Target: a band gap of 5.27 eV for Ba2SnO4 (I4/mmm), give or take 0.03 eV. The setting to find is the biaxial strain in the (110) plane. Calculations are done with PBE0@PBE in GPAW. The geometries come from an earlier relaxation with PBEsol, not from the method used for the values. The available settings are -3, -1.5, 0, +1.5 and +3 %. There are no runs at any other setting.

At +3 %, the result is 4.80 eV. We started at one end of the settings and landed too low. So the search continues on the only side left, with +1.5 %, giving 4.97 eV. On a straight line through the last two results, the target sits at about -1.1 %. At -1.5 %, the nearest setting, we get 5.27 eV. That is within the tolerance, so the search stops here.

For reference, the runs just described, in the order they were carried out:

| strain (%) | band gap (eV) |
|---|---|
| 3 | 4.80 |
| 1.5 | 4.97 |
| -1.5 | 5.27 |